## Matching a wanted density within a set of crystals of two elements

Among 13 crystals of two elements, a crystal with a density of 7.1 g/cm³, within 0.4 g/cm³, is sought. The candidates are calculated individually with PBE in VASP 6.6.1. The mean atomic mass of each candidate is already known and is listed below.

```
candidate   structure  mean atomic mass (u)
Cd2S5            Imm2                  55.0
CuCl         wurtzite                  49.5
K3Ge            P-6m2                  47.5
W3Mo2            R-3m                 148.7
NaB         CsCl type                  16.9
KRe            P6/mmm                 112.7
Zr3Si      Cu3Au type                  75.4
BeH2         fluorite                   3.7
Zn2Se          P6/mmm                  69.9
Al3Cl          P4/mmm                  29.1
Ho2As          P6/mmm                 134.9
MnAl2        fluorite                  36.3
MoSi4            C2/m                  41.7
```

The selection is guided by a trend seen in earlier results for crystals of two elements: those with a higher mean atomic mass tend to have a higher density.

1. For the first candidate, MoSi4, the density comes out as 4.2 g/cm³.
2. Being too low, the last result points to a higher mean atomic mass. Zr3Si, with 75.4 u, is calculated next and gives 6.3 g/cm³.
3. The result is too low, so a crystal with a higher mean atomic mass is taken next: KRe, with a mean atomic mass of 112.7 u. It gives 7.1 g/cm³.

Since the value is sufficiently close to the target of 7.1 g/cm³, this is the crystal that was being looked for. The search required three runs.